This entry determines, by calculations with MACE-MPA-0 in MACE, the pressure that brings the lattice parameter a of Cs2NaLaCl6 (P4/mmm) to 7.3162 Å within 0.0300 Å. Runs can be performed only at 0, 2, 4, 6 and 8 GPa.

At 0 GPa, the starting point, the result is 7.8876 Å. It is known that pressure usually shortens the lattice parameters. With the current value too high, the appropriate next setting is therefore 4 GPa, giving 7.4566 Å. Drawing a straight line through the two latest results gives roughly 5.3 GPa. The run is made at 6 GPa, the nearest available, and returns 7.3291 Å. That result lies within the tolerance, and the search is complete.